We want the biaxial strain in the (0001) plane at which ZnSiN2 (P3m1) has a volume per atom of 10.39 Å³, give or take 0.03 Å³. I used PBE+D3(BJ) in CP2K to find it. At the moment the only settings I can compute are -2, -1, 0, +1 and +2 %.

I started at +1 %. That gives 10.73 Å³.

Right now the value is too high. Since stretching a crystal usually gives it more volume, I moved to -1 %. The value there is 10.40 Å³.

This one is within the tolerance. The search is finished.